Picking a crystal with a given density of states near the Fermi level from crystals that contain mercury

This search goes through 12 crystals that contain mercury to find one with a density of states near the Fermi level of 0.23 states/eV per atom, within 0.03 states/eV per atom. The density of states near the Fermi level is calculated for one candidate at a time, using WC in GPAW 26.7.0.

Known mean atomic mass of the candidates:

| candidate | mean atomic mass (u) |
|---|---|
| Hg2C (antifluorite) | 138 |
| HgO (CsCl type) | 108 |
| YHg (R-3m) | 145 |
| Hg2SnS3 (P-3m1) | 103 |
| ZrCu2Hg (Heusler) | 105 |
| ZrHg3 (Cu3Au type) | 173 |
| Hg2O (Pn-3m) | 139 |
| YHg (rock salt) | 145 |
| LiHg (CsCl type) | 104 |
| HgTe (rock salt) | 164 |
| GaHgSe2 (R-3m) | 107 |
| Na3Hg (Fm-3m) | 67 |

To choose among the candidates, we lean on earlier results for crystals that contain mercury. In those, a higher mean atomic mass mostly came with a higher density of states near the Fermi level.

Our first calculation is for YHg (R-3m). The result is 0.87 states/eV per atom. Too high, so the next candidate should have a lower mean atomic mass. We take Hg2SnS3 (103 u) and get 0.20 states/eV per atom. This is close enough to the target of 0.23 states/eV per atom, so the search ends with this crystal after two runs.